Suppose we need an effective hole mass of 1.0 mₑ, within 0.1 mₑ, and have 11 crystals of three elements to choose from. Using PBE in VASP 6.6.1, we calculate the effective hole mass of one candidate after another. Each candidate's minimum direct gap is known from earlier calculations and is shown below.

```
candidate	minimum direct gap (eV)
Al2CS (R3m)	1.8
Na2SeO (P-6m2)	0.3
LaTaO4 (P-4m2)	2.7
In2TeO (Ima2)	1.0
YAlP2 (P3m1)	1.6
Al7GaN8 (P3m1)	3.4
GaInN2 (Pmn2_1)	0.3
KIO3 (R3m)	2.5
AlBiO3 (R32)	1.3
Na2BrF (P4/mmm)	4.5
ZrHf3S8 (Pmm2)	0.8
```

In earlier results for crystals of three elements, the effective hole mass mostly rises with the minimum direct gap, so a larger minimum direct gap points to a larger effective hole mass. This guides our choice.

1. The first candidate is In2TeO, with an effective hole mass of 0.6 mₑ.
2. The result is below the target, so we move to a larger minimum direct gap. The crystal YAlP2, at 1.6 eV, gives 1.3 mₑ.
3. A linear estimate from the last two results points to a minimum direct gap near 1.3 eV. The closest remaining candidate is AlBiO3, at 1.3 eV, which gives 1.0 mₑ.

This is the crystal we were looking for.